Screening of films that contain tantalum for a target density of states near the Fermi level

Among 10 films that contain tantalum, a crystal with a density of states near the Fermi level of 0.357 states/eV per atom, within 0.020 states/eV per atom, was sought. The density of states near the Fermi level was calculated for one candidate at a time with PBEsol in the unnamed code.

The table below lists the mean nearest-neighbour distance of each candidate as known from earlier calculations.

```
candidate           crystal structure                    film  mean nearest-neighbour distance (Å)
Ta2V3CN4(110)                  I4/mmm                   8.4 Å                                2.032
Ta2WMoN4(010)                      Cm                   4.6 Å                                1.986
Ta3CN2(010)                        Cm                   5.9 Å                                2.089
Ta2NbSi2Ge2C2(001)                  –  13 Å, C at the surface                                2.156
TaNb3V2C6(100)                   C2/m                  13.8 Å                                2.105
TaC(110)                    rock salt                  14.1 Å                                2.173
Ta10CoNiMo8(110)                    –  9 Å, Ni at the surface                                2.653
TaCo2Cu(11-20)                   P3m1                   4.0 Å                                2.378
Ta3NbW(100)                         –  7 Å, Nb at the surface                                2.694
TiTaSi4(010)                     Amm2                   5.3 Å                                2.486
```

Within films that contain tantalum, earlier results link a larger mean nearest-neighbour distance to a higher density of states near the Fermi level in most cases. The candidates were chosen on this basis. First, TaNb3V2C6(100) was calculated. The result is 0.459 states/eV per atom. This is above the target, so a crystal with a smaller mean nearest-neighbour distance was chosen next: Ta2WMoN4(010), whose mean nearest-neighbour distance is 1.986 Å. It gives 0.368 states/eV per atom. The target is met by Ta2WMoN4(010), which gives 0.368 states/eV per atom. The search took two runs.